### Finding the strain along [010] under uniaxial stress at which Si3SnO8 (C2/m) reaches a target minimum direct gap

The goal is to find the strain along [010] under uniaxial stress that brings the minimum direct gap of Si3SnO8 (C2/m) to 4.930 eV, with a tolerance of 0.020 eV. Each run is an HSE06@PBE calculation in GPAW 26.7.0. The atomic positions and cell shapes were relaxed with PBE first. You can only run the calculation at the following settings: -2, -1, 0, +1 and +2 %.

The calculation at 0 % comes out at 5.035 eV. That is too high. One run does not show which way to go, so the second run is at -1 %. It gives 5.154 eV. From a straight line through the last two points, the target should lie near +0.9 %. The closest setting we can use is +1 %, and there the result is 4.918 eV. The result is within the tolerance, and the search is finished after three runs.